## Search for a target band gap among crystals with the zinc-blende structure

Which of 10 crystals with the zinc-blende structure has a band gap of 4.01 eV, within 0.10 eV? The band gap is calculated for one candidate at a time with r2SCAN+D3(BJ) in GPAW.

Earlier calculations give the following volumes per atom for the candidates.

```
candidate  volume per atom (Å³)
GeSn                     28.290
GaTe                     34.236
AlAs                     22.643
GaSe                     27.932
CdTe                     34.320
AlN                      10.391
ZnS                      19.160
InN                      15.451
ZnSe                     22.246
BAs                      13.537
```

The choice is guided by earlier results for crystals with the zinc-blende structure, in which the band gap is mostly smaller where the volume per atom is larger.

The first calculation, of ZnS, yields 2.80 eV. Since the value is too low, AlN follows, with its smaller volume per atom of 10.391 Å³. The result is 3.99 eV. This meets the target of 4.01 eV within the tolerance, so the crystal is the one looked for.